Locating a chosen surface energy among films that contain hafnium

The search concerns 10 films that contain hafnium, and the goal is a surface energy of 1.597 J/m², within 0.020 J/m². With r2SCAN+D3(BJ)-ATM in the unnamed code, the candidates are calculated one at a time. Each candidate has a mean nearest-neighbour distance known from earlier calculations. These values appear in the following table.

| candidate | crystal structure | film | mean nearest-neighbour distance (Å) |
|---|---|---|---|
| HfTaNbC3(110) | I4mm | 9.0 Å | 2.1601 |
| HfTiSi3Ge(100) | C2 | 8.6 Å | 2.5220 |
| HfO2(101) | P4_2/nmc | 14.6 Å | 2.0594 |
| HfSiO4(110) | I4_1/amd | 4.7 Å | 1.7199 |
| HfN(001) | rock salt | 9.1 Å | 2.1756 |
| HfAl(11-20) | WC type | 10.7 Å | 2.8459 |
| ScHfTaO6(100) | P4_2nm | 7.2 Å | 1.9507 |
| HfTiN2(001) | Pmmn | 10.5 Å | 2.1593 |
| Hf2CN4(10-11) | P-3m1 | 14.2 Å | 1.7092 |
| SrHfO3(100) | Pnma | 11.6 Å | 2.1055 |

Earlier results for films that contain hafnium show that those with a larger mean nearest-neighbour distance mostly have a higher surface energy. This trend guides the choice of candidates.

For HfTaNbC3(110), the first candidate, the calculation gives 1.800 J/m².

With the last value too high, ScHfTaO6(100) is taken next, as its mean nearest-neighbour distance (1.9507 Å) is smaller. The calculation yields 1.529 J/m².

According to a straight line through the two most recent results, the target corresponds to a mean nearest-neighbour distance of about 2.0032 Å. Of the crystals not yet calculated, HfO2(101), with 2.0594 Å, lies nearest, and it gives 1.490 J/m².

The result for HfO2(101) moved away from the target, against the rule of thumb, so the mean nearest-neighbour distance is evidently not all that counts. The search therefore continues. Since the value falls short of the target, the search moves to HfTiN2(001), whose mean nearest-neighbour distance of 2.1593 Å is larger. Its result is 2.778 J/m².

A linear estimate from the two latest results places the target near a mean nearest-neighbour distance of 2.0677 Å. Among the remaining candidates, SrHfO3(100) (2.1055 Å) is closest, and its result is 1.597 J/m².

Here the target of 1.597 J/m² is met, and the crystal in question has been found after five runs.